Using GPAW 26.7.0 and HSE06@PBE, a series of runs was performed on AlGaInN3 (Cm) to locate the biaxial strain in the (010) plane at which its minimum direct gap equals 2.55 eV within 0.04 eV. The geometries were taken from an earlier relaxation performed with PBE. Results can be obtained at -2.4, -1.2, 0, +1.2 and +2.4 %, but not at intermediate or further settings.

The value obtained at 0 %, the starting point, is 2.25 eV.

The result lies too low, and one run alone does not indicate the direction of change. A second calculation at -2.4 % yields 2.57 eV. This agrees with the target of 2.55 eV within the tolerance, and the search ends after two runs.